We want a density of 3.953 g/cm³ for Si5Sn3 (P-43m), within 0.020 g/cm³. The setting to change is the share of Sn replaced by C. All runs are PET-OMat-S calculations in UPET. We can only run the calculation at 0, 33.3, 66.7 and 100 %. No other settings are available.

The first setting is 0 %. It gives 3.996 g/cm³. We started at an extreme setting. The value there is too high. This leaves settings on one side only. Next comes 66.7 %, with a result of 3.665 g/cm³. Since the target falls between the results at 0 % and 66.7 %, we go to 33.3 %. There we obtain 3.940 g/cm³. This is close enough to 3.953 g/cm³. The search ends after three runs. By interpolation, the setting for exactly 3.953 g/cm³ is about 25.6 %.